The share of Hg replaced by Zn is sought at which Cd4Hg2Se5S (Cm) has a mean nearest-neighbour distance of 2.625 Å within 0.006 Å. Each run is a PET-OMat-S+D3(BJ) calculation in UPET. Runs can be performed at 0, 25, 50, 75 and 100 % and at no other setting.

The first run, at 50 %, gives 2.544 Å.

This is too low, and one run does not show which way to go, so a second run follows at 75 %. It gives 2.527 Å.

The last step moved away from the target, so 25 %, on the other side, comes next: 2.579 Å.

The change went the right way but not far enough. At 0 %, further on, the result is 2.623 Å.

This meets the target within the tolerance, and no further runs are needed.